# The share of Ge replaced by Si that gives Ge2N2O (Imm2) a chosen lattice parameter c

At what share of Ge replaced by Si does Ge2N2O (Imm2) have a lattice parameter c of 4.766 Å, within 0.010 Å? PBE runs in the unnamed plane-wave code are used to find out. The available settings are 0, 25, 50, 75 and 100 %, and nothing in between can be run.

Starting at 25 % yields 4.868 Å. Above target. A second run at 0 % is needed to see the direction, and it gives 4.931 Å. Drawing a straight line through the last two results puts the target at about 65 %. The run at 75 %, the nearest setting, gives 4.770 Å. Here the search ends, since the result is within the tolerance.